We search 15 crystals of four elements for a maximum zone-centre phonon frequency without LO shift of 648.8 cm⁻¹, allowing 20.0 cm⁻¹. One candidate at a time is calculated with PET-OMat-S in UPET 0.3.1. Earlier calculations give the mean nearest-neighbour distance of each candidate:

| candidate | mean nearest-neighbour distance (Å) |
|---|---|
| HfTiNb2C4 (R3m) | 2.24 |
| Nb3AlAgMo3 (Pmm2) | 2.58 |
| TaNb2CN2 (C2) | 2.25 |
| Ti2Nb2Cu5Ag (P4mm) | 2.64 |
| Si5Ge4Sn3C4 (Pm) | 2.12 |
| MgCd2Se2S (P-3m1) | 2.77 |
| Fe3Co4Ni2Ge3 (P-3m1) | 2.47 |
| AlGaIn2O6 (P-6m2) | 1.98 |
| NiCuAuSn (Pmm2) | 2.67 |
| Al3Ni3CuPt (P4mm) | 2.50 |
| Zr2Nb2WC5 (R-3m) | 2.26 |
| MnFe3Co2Pd2 (P4mm) | 2.54 |
| HfV2WN2 (P4mm) | 2.12 |
| HfW2SiO10 (Pmm2) | 1.84 |
| Al4AsP2N (R3m) | 2.22 |

Guide for the search: in earlier results for crystals of four elements, a larger mean nearest-neighbour distance mostly came with a lower maximum zone-centre phonon frequency without LO shift. Starting with Ti2Nb2Cu5Ag, the maximum zone-centre phonon frequency without LO shift comes out as 271.1 cm⁻¹. Below the target: the next choice is Al4AsP2N, with a smaller mean nearest-neighbour distance of 2.22 Å, giving 666.8 cm⁻¹. That meets the tolerance. The search ends here after two runs.